**A target elastic constant C11 among crystals that contain lead**

Which of 11 crystals that contain lead has an elastic constant C11 of 92 GPa? A deviation of up to 10 GPa is accepted. The elastic constant C11 is computed with r2SCAN+rVV10 in the unnamed plane-wave code, for one crystal after another. The table below gives the known formation energy of each candidate. The values are taken from earlier calculations.

| candidate | structure | formation energy (eV/atom) |
|---|---|---|
| TaAlPb2O6 | Fm-3m | -2.496 |
| Pb3TeSeS | P3m1 | -0.621 |
| PbSb2O6 | R3 | -1.332 |
| RbPb2AsBr2 | P-6m2 | -1.039 |
| Ba2TiPbO6 | P4mm | -2.735 |
| TiSnPb2O6 | P4mm | -2.130 |
| CaPb3I8 | P-3m1 | -1.287 |
| SnPb2I6 | P-3m1 | -0.937 |
| Ba2TiPbO6 | Fm-3m | -2.742 |
| WPbO4 | I4_1/a | -2.112 |
| HfAl2PbO6 | P4/mmm | -2.805 |

For crystals that contain lead, earlier results show a trend. Where the formation energy is higher, the elastic constant C11 is mostly lower. The choice of candidates follows this trend.

The first calculation is for Ba2TiPbO6 (P4mm). The elastic constant C11 is 276 GPa.

This result is too high. The next candidate therefore has a higher formation energy. It is PbSb2O6, with a formation energy of -1.332 eV/atom. Its result is 90 GPa.

This is the crystal the search was looking for. It was found after two runs.